**Crystals of space group P31m screened for a given minimum optical phonon frequency**

The aim was to find which of 10 crystals of space group P31m had a minimum optical phonon frequency of 127.5 cm⁻¹, within 3.0 cm⁻¹. The minimum optical phonon frequency was calculated for one candidate at a time with PET-MAD-S 1.6 in UPET. Each candidate's mean atomic mass, known beforehand, is given in the table below.

| candidate | mean atomic mass (u) |
|---|---|
| Sc5AlN6 | 27.98 |
| HfMoC | 95.48 |
| ScIn5N6 | 58.59 |
| Ta4CN | 124.97 |
| In6SbAs2P3 | 87.79 |
| Ga5SbAs6 | 76.66 |
| Ga6SbAs5 | 76.23 |
| Al3Ga2InSb6 | 88.81 |
| ScAl2B3N6 | 17.95 |
| TiMoC | 51.94 |

For crystals of space group P31m, a higher mean atomic mass had mostly gone with a lower minimum optical phonon frequency in earlier results, and this was used to decide which candidate to try.

The search began with ScIn5N6, which gave 94.5 cm⁻¹. The value was below the target. A lower mean atomic mass was needed, and Sc5AlN6, at 27.98 u, gave 203.0 cm⁻¹. A linear estimate from the last two results pointed to a mean atomic mass of about 49.28 u. The nearest remaining candidate was TiMoC (51.94 u), which gave 128.2 cm⁻¹. The crystal sought had been found, after three runs.